**Search over biaxial strain in its plane for the mean nearest-neighbour distance of ZrTi2SnS8 (single layer)**

Target for ZrTi2SnS8 (single layer): mean nearest-neighbour distance of 2.444 Å, tolerance 0.001 Å. The setting varied is biaxial strain in its plane. Calculations use PBEsol in GPAW 26.7.0. The available settings are 0, +1, +2 and +4 %, and no others can be run.

The starting run, at 0 %, yields 2.438 Å. Current result: too low. Because stretching a crystal usually moves its atoms apart, +2 % is the setting to try next. The run gives 2.450 Å.

Drawing a line through the last two results gives about +1.0 %. At +1 % the result is 2.444 Å. The target is met within tolerance after three runs. No further runs.